Which of 12 crystals that contain arsenic has a minimum direct gap of 1.078 eV, within 0.070 eV? Candidates were calculated one at a time with LDA in CP2K. These calculations used structures relaxed previously with PBE.

Each candidate's mean atomic mass, known beforehand, is given in the table below.

```
candidate    structure  mean atomic mass (u)
Al3SbAsP          P3m1                    51
Al4GaAsP4           Cm                    38
Al3Ga3AsP5        Pmm2                    43
Mn2AsCl          P-6m2                    55
YGaAs2            P3m1                    77
Ga2AsP          Pmc2_1                    61
K2NaAlAs2         Ibam                    46
NaCaAsO4          Pnma                    29
Zn2As2O7          C2/m                    36
Ga3As2P           Imm2                    65
Al4GaSb2As3        R3m                    65
YZnAsO          P4/nmm                    61
```

Among crystals that contain arsenic, earlier results had shown that the minimum direct gap was mostly smaller where the mean atomic mass was higher. The candidates were picked with this in mind. The first candidate was Ga2AsP, with a minimum direct gap of 0.575 eV. This was too low, so a crystal with a lower mean atomic mass came next: Mn2AsCl, whose mean atomic mass was 55 u. It gave 0.841 eV. A linear estimate from the last two results pointed to a mean atomic mass of about 50 u. The nearest remaining candidate was Al3SbAsP (51 u), which gave 0.496 eV. With Al3SbAsP, the result moved away from the target despite its mean atomic mass. The rule of thumb did not hold here, and the search went on. Since the value fell short of the target, Al3Ga3AsP5, with its lower mean atomic mass of 43 u, was taken next, giving 1.403 eV. Drawing a straight line through the last two results gave a mean atomic mass of about 46 u. K2NaAlAs2, at 46 u, was closest among those left and gave 1.115 eV. That result was within the tolerance, and the search among the crystals ended with this one.